# A target formation energy among crystals that contain tellurium

Which of 9 crystals that contain tellurium has a formation energy of -0.3832 eV/atom, within 0.0300 eV/atom? The formation energy is calculated with r2SCAN in GPAW 26.7.0 for one candidate at a time.

Earlier calculations provide the mean nearest-neighbour distance for every candidate, as collected in the following table.

\begin{tabular}{lrr}
\hline
candidate & structure & mean nearest-neighbour distance (Å) \\
\hline
Zn6Te5S & P31m & 2.51 \\
Ge2BiSb3Te8 & Cm & 2.91 \\
Ge5TeSe4 & C2/m & 2.76 \\
AgTeSe2 & I4/mmm & 2.86 \\
HgCdTe2 & Pmc2\_1 & 2.83 \\
ZnCd3Te3S & Amm2 & 2.64 \\
Mg2GaCuTe4 & I-42m & 2.66 \\
BiTe & P6\_3/mmc & 3.13 \\
ZnCd2HgTe4 & Pm & 2.74 \\
\hline
\end{tabular}

Among crystals that contain tellurium, a larger mean nearest-neighbour distance has mostly gone with a higher formation energy in earlier results, and this guides the search.

The first candidate is AgTeSe2, and its formation energy comes out as 0.0094 eV/atom.

Too high a result calls for a smaller mean nearest-neighbour distance, and ZnCd3Te3S, with 2.64 Å, gives -0.5588 eV/atom.

Linear estimation from the last two results suggests a mean nearest-neighbour distance of about 2.71 Å. Nearest among those left is ZnCd2HgTe4, with 2.74 Å, which gives -0.4632 eV/atom.

A straight line through the last two results puts the target at a mean nearest-neighbour distance of about 2.82 Å. Of those left, HgCdTe2 comes nearest (2.83 Å), and it gives -0.3878 eV/atom.

The crystal thus meets the target within the tolerance, and the search ended.